We looked for the pressure that brings the lattice parameter c of ZrHf2O6 (I4/mmm) to 15.093 Å, with a tolerance of 0.010 Å, using r2SCAN in VASP 6.6.1. Our choice was restricted to the settings we could actually run, which were 0, 4, 8 and 12 GPa.

We started at 0 GPa and got 15.161 Å. So far the value is too high. We know that pressure usually shortens the lattice parameters, so the next step was 8 GPa, which gave 15.021 Å.

From a straight line through the last two runs we expect the target at about 3.9 GPa. The nearest setting is 4 GPa, giving 15.088 Å. We stopped here, since this result is within the tolerance. In total the search took three runs.